We search 12 crystals of space group R-3 for one with a minimum direct gap of 3.51 eV (to within 0.10 eV), calculating candidates one by one with WC in GPAW 26.7.0. The geometries used here come from earlier relaxations with PBE. For all candidates, the mean atomic mass is known in advance:

| candidate | mean atomic mass (u) |
|---|---|
| KV2SbO8 | 32.6 |
| ZnSiCl6 | 38.3 |
| AlGaO3 | 28.9 |
| Li2NbAsO6 | 27.8 |
| KSbN2O8 | 26.4 |
| InFeO3 | 43.7 |
| GaFeO3 | 34.7 |
| ZnSnCl6 | 49.6 |
| NaNbO3 | 32.8 |
| MgTiO3 | 24.0 |
| Li2TaNbO6 | 38.4 |
| Li2NbSbO6 | 32.5 |

We are guided by a trend from earlier results for crystals of space group R-3: a higher mean atomic mass mostly comes with a smaller minimum direct gap.

The first candidate is Li2TaNbO6, with a minimum direct gap of 2.89 eV.

The value is too low, and GaFeO3, having a lower mean atomic mass of 34.7 u, is therefore examined. It gives 0.85 eV.

For GaFeO3, the value went the wrong way despite its mean atomic mass, which shows that other factors matter too. The search goes on. Since the value falls short, we try KSbN2O8, whose mean atomic mass is lower at 26.4 u. It gives 2.17 eV.

Since the value falls short, we try MgTiO3, whose mean atomic mass is lower at 24.0 u. It gives 3.55 eV.

The search ends here, since this crystal is the one that matches 3.51 eV.